This example searches among 10 crystals that contain gallium. The goal is a band gap of 5.3 eV, within 0.2 eV. Each run calculates one candidate with DD-RSH-CAM in VASP. The structures used here come from an earlier relaxation with r2SCAN. The table lists the known mean atomic mass of each candidate.

```
candidate          mean atomic mass (u)
MgAlGaO4 (Imma)                   26.43
Na2AlGaS4 (I-4)                   33.87
Al3Ga3AsP5 (P3m1)                 43.33
GaAl3N4 (P-43m)                   25.84
GaIn3P4 (P-43m)                   67.26
Al2GaAsP2 (Imm2)                  43.43
Ga3AlAs4 (Amm2)                   66.98
MgGa2O4 (R3m)                     32.54
MgAlGaO4 (Cm)                     26.43
GaCuTe2 (I-42d)                   97.12
```

What do earlier results tell us? For crystals that contain gallium, the band gap is mostly smaller when the mean atomic mass is higher. We pick candidates with this in mind. The first candidate is MgGa2O4. Its band gap comes out as 6.1 eV. This is too high. So we pick a crystal with a higher mean atomic mass: Al3Ga3AsP5, with 43.33 u. It gives 2.1 eV. The last two results define a straight line. On it, the target falls at a mean atomic mass of about 34.70 u. Na2AlGaS4 comes closest, with 33.87 u, and gives 5.2 eV. This is the crystal sought. We found it after three runs.